### Searching crystals that contain iron for a wanted bulk modulus

Using SevenNet with SevenNet-l3i5, candidates from 15 crystals that contain iron are calculated one by one until the bulk modulus matches 121 GPa within 7 GPa.

From earlier calculations, the volume per atom is already known for each candidate:

\begin{tabular}{lrr}
\hline
candidate & structure & volume per atom (Å³) \\
\hline
FeNiIr2 & P4/mmm & 12.7 \\
MnFe2 & CdI2 type & 11.2 \\
MnFe2Ni9 & P4/mmm & 11.1 \\
MnFe2Ni5Pt4 & Pmmm & 13.0 \\
FeRuBi2O6 & R3 & 12.8 \\
Fe2TeS3 & Pm & 15.5 \\
V6FePd & Pm-3 & 13.2 \\
La4FeRu3Si4 & I-42m & 21.2 \\
ScFeCo & Imma & 13.7 \\
GdFeCoGe2 & I-4m2 & 16.2 \\
Cr4FeCoB4 & P4/m & 8.9 \\
LaFeS3 & cubic perovskite & 18.5 \\
FeSnPb & Ima2 & 21.0 \\
Fe2CoNi & Pmmm & 11.4 \\
FeRhSi & P-62m & 13.6 \\
\hline
\end{tabular}

In earlier results for crystals that contain iron, crystals with a larger volume per atom mostly show a lower bulk modulus. That is the rule used here to select candidates.

The first candidate is LaFeS3, with a bulk modulus of 106 GPa. The result is too low, so the search moves to a smaller volume per atom. For GdFeCoGe2, with 16.2 Å³, the value is 121 GPa. This crystal matches the target of 121 GPa within the tolerance, so it is the one we were looking for.